Here the question is which of 10 crystals of space group Pmmm reaches a density of 5.45 g/cm³, within 0.20 g/cm³. We answer it by calculating one candidate after another with PBEsol in VASP. The following table gives the known mean atomic mass of all candidates.

| candidate | mean atomic mass (u) |
|---|---|
| GeSnO4 | 43 |
| LiYInP2 | 55 |
| TaNbCr4C6 | 46 |
| Ti4CN3 | 31 |
| ZrNbSi2 | 60 |
| TiPdSi2 | 53 |
| NiPtW2 | 155 |
| Na3Li3P2 | 19 |
| NbVSi2 | 50 |
| MnFe2Co4Ni5 | 58 |

The choice follows a trend from earlier results for crystals of space group Pmmm: those with a higher mean atomic mass mostly have a higher density. First in line is NiPtW2, with a calculated density of 18.25 g/cm³. Too high, so we pick a crystal with a lower mean atomic mass. The choice is NbVSi2, at 50 u, which gives 5.86 g/cm³. The linear estimate from the two latest results points to a mean atomic mass near 47 u. The closest remaining candidate is TaNbCr4C6, at 46 u, which yields 8.22 g/cm³. The result for TaNbCr4C6 moves away from the target, against the rule of thumb, so the mean atomic mass is not all that matters. The search goes on. To bring the result down, the next candidate is Na3Li3P2, whose mean atomic mass of 19 u is lower. It gives 1.24 g/cm³. From the last two results, a linear estimate places the target at a mean atomic mass of about 35 u. We choose Ti4CN3, whose mean atomic mass of 31 u is nearest, and obtain 5.39 g/cm³. This meets the target of 5.45 g/cm³, so this crystal is the one sought.